Which of 13 films with (110) faces has an electron affinity of 3.23 eV, within 0.10 eV, was determined by calculating the electron affinity of the candidates one by one with HSE06@PBE in GPAW. The crystal structures had been relaxed beforehand with r2SCAN.

The band gap of each candidate, as known from earlier calculations, is listed in the following table.

| candidate | crystal structure | film | band gap (eV) |
|---|---|---|---|
| K2SiF6(110) | Fm-3m | 5.7 Å | 8.9 |
| PbSe(110) | rock salt | 8.6 Å | 1.7 |
| BN(110) | zinc blende | 11.5 Å | 4.0 |
| BAs(110) | zinc blende | 6.8 Å | 1.3 |
| SrCaOsH6(110) | F-43m | 7.8 Å | 2.9 |
| ZnS(110) | zinc blende | 9.5 Å | 3.5 |
| Cs2SnCl6(110) | Fm-3m | 11.0 Å | 4.1 |
| BeSiAs2(110) | I-42d | 3.8 Å | 2.0 |
| Li2S(110) | antifluorite | 22.1 Å | 4.4 |
| Cs2PtBr6(110) | Fm-3m | 7.5 Å | 2.7 |
| BaSe(110) | rock salt | 11.6 Å | 2.4 |
| SnC(110) | zinc blende | 5.4 Å, H-capped | 3.1 |
| GeSnSe2(110) | Cmc2_1 | 8.3 Å | 1.2 |

Among films with (110) faces, a larger band gap has been found in earlier results to go mostly with a smaller electron affinity, and the selection was guided accordingly.

The search was started with BAs(110), giving 4.39 eV. This result is too high, so a crystal with a larger band gap was chosen next: ZnS(110), whose band gap is 3.5 eV. It gave 3.29 eV. With this value, the crystal sought was found, and no further candidates were examined.